Using the unnamed code and PBEsol, we search for the pressure at which Sc (hcp) reaches a lattice parameter a of 3.2079 Å within 0.0040 Å. Calculations are available only at the following settings: 0, 1.5, 3 and 4.5 GPa.

A first calculation at 0 GPa returns 3.2777 Å. So far the result is too high. We know that pressure usually shortens the lattice parameters. Following that, the next run uses 3 GPa and yields 3.2276 Å. Next, a straight line through the two latest points suggests about 4.2 GPa. The nearest available choice, 4.5 GPa, yields 3.2058 Å. Here the result meets the target within the tolerance, and the search is complete after three runs.